Screening crystals of the Cu3Au type for a given shear modulus

Using GPAW with PBEsol, we calculate the shear modulus of 14 crystals of the Cu3Au type one at a time until one comes within 3.0 GPa of 63.0 GPa.

For reference, the following table lists the mean nearest-neighbour distance of each candidate, taken from earlier calculations.

```
candidate  mean nearest-neighbour distance (Å)
Ag3Sb                                   2.9692
Mg3Bi                                   3.2230
MgZr3                                   3.1205
YPd3                                    2.8708
Co3Mo                                   2.5086
Cd3Mo                                   2.9440
NaIn3                                   3.2560
LaPb3                                   3.4467
Ti3Zn                                   2.7997
InIr3                                   2.7813
GaIr3                                   2.7123
Mg3Hg                                   3.0810
HfZn3                                   2.8112
NaPb3                                   3.4231
```

For crystals of the Cu3Au type, a larger mean nearest-neighbour distance has mostly gone along with a lower shear modulus in earlier results. That trend guides which candidate to try.

The search opens with MgZr3, and its shear modulus is 45.0 GPa. That is too low, so we turn to a crystal with a smaller mean nearest-neighbour distance: Cd3Mo, whose mean nearest-neighbour distance is 2.9440 Å. It gives 52.8 GPa. A straight line through the last two results puts the target at a mean nearest-neighbour distance of about 2.7132 Å. Of the remaining candidates, GaIr3 (2.7123 Å) comes closest, and it gives 97.5 GPa. A linear estimate from the last two results points to a mean nearest-neighbour distance near 2.8911 Å. The nearest remaining candidate is YPd3, at 2.8708 Å, which yields 63.7 GPa. That settles it: this is the crystal the search set out to find.